We want the density of CdTe (wurtzite) to equal 5.870 g/cm³, within 0.010 g/cm³. The setting we vary is the biaxial strain in the (10-10) plane. Each run is a bond-order calculation in LAMMPS. Keep in mind that only a few settings are available. They are -1.6, -0.8, 0, +0.8 and +1.6 %.

Our starting point is 0 %. There the calculation gives 5.846 g/cm³.

The current value is too low. Here the physics helps, since stretching a crystal usually lowers its density. The next setting is therefore -0.8 %. It gives 5.899 g/cm³. No setting hits the target this time. The neighbours -0.8 % and 0 % give results on either side of 5.870 g/cm³. Neither is within the tolerance. The nearer one is 0 %, at 5.846 g/cm³. If we join the two results with a straight line, it reaches the target at about -0.36 %.